### Looking for the right transverse speed of sound among crystals that contain gold

Calculations with PET-OMat-S in UPET 0.3.1 are made one candidate at a time, to find which of 8 crystals that contain gold has a transverse speed of sound of 1.877 km/s, within 0.030 km/s. As a starting point, here is the mean nearest-neighbour distance of each candidate from earlier calculations.

```
candidate     structure  mean nearest-neighbour distance (Å)
MgAu2SiS4        Pmn2_1                                2.242
CuAuSn2            Imm2                                2.677
Al6AuSn          P4/mmm                                2.867
Ag2Au3Pd4Sn3      P-3m1                                2.798
AuPO2              R-3m                                2.094
Ag2AuPdSn2       P4/nmm                                2.802
In2AuPd2           P3m1                                2.723
Cu2AuAsS4         P-42m                                2.331
```

Earlier results for crystals that contain gold show that those with a larger mean nearest-neighbour distance mostly have a lower transverse speed of sound, which helps guide the choice.

A calculation for CuAuSn2 opens the search and yields 1.707 km/s. Since the value is below the target, Cu2AuAsS4 follows, its mean nearest-neighbour distance of 2.331 Å being smaller. It returns 1.885 km/s. This crystal fits, and the search ends here.